For WMoSe2S2 (P3m1), which biaxial strain in the (0001) plane gives a strain normal to the plane of 0.325 %, within 0.060 %? I find out by running GFN1-xTB calculations in tblite 0.8.0. I can only run the calculations at -2, -1, +1 and +2 %, so the answer must be picked from these settings.

My first run, at -2 %, gives 0.553 %. The current result is too high. I use the fact that a crystal that is stretched in a plane usually gets thinner across it to choose the side, and run -1 %. The result is 0.283 %. The result lies within the tolerance, so I am done after two runs.